The search concerned 11 crystals that contain sulfur. A mean nearest-neighbour distance of 2.41 Å, with a tolerance of 0.01 Å, was to be found, and the candidates were calculated one at a time at the PET-MAD-S 1.6+D3(BJ) level with UPET.

The mean atomic mass was available for every candidate in advance and is tabulated below.

```
candidate    structure  mean atomic mass (u)
WMoS4            P-3m1                    68
GeSnS4            P2/m                    53
TiSn2Se2S4        P3m1                    63
TiSi2SnS8        P-42m                    40
Zr4SeS7           P3m1                    56
Na2TaNbS6        Fm-3m                    51
BaBiS2F         P4/nmm                    86
TiSi4Sn3S16      I-4m2                    43
TiSn3Se4S4        P3m1                    71
Li3BiS3            R3c                    47
WMo3Se5S3         P3m1                    80
```

Among crystals that contain sulfur, a higher mean atomic mass has mostly been found together with a larger mean nearest-neighbour distance in earlier results. The choice of the next candidate is guided by this.

The calculations began with TiSn2Se2S4, whose mean nearest-neighbour distance came out as 2.55 Å.

A result above the target was obtained, so Na2TaNbS6 was selected, having a lower mean atomic mass of 51 u. The calculation gave 2.60 Å.

Against expectation, the value for Na2TaNbS6 lies further from the target. Evidently the mean atomic mass does not determine the outcome alone. The search was continued. Since the last result was too high, a candidate with a lower mean atomic mass was taken. For TiSi2SnS8 (40 u), 2.23 Å was obtained.

The value falls short of the target. Accordingly, Li3BiS3, whose mean atomic mass is higher at 47 u, was calculated next and yielded 2.42 Å.

The target of 2.41 Å is thus met within the tolerance, and the search is concluded after four runs.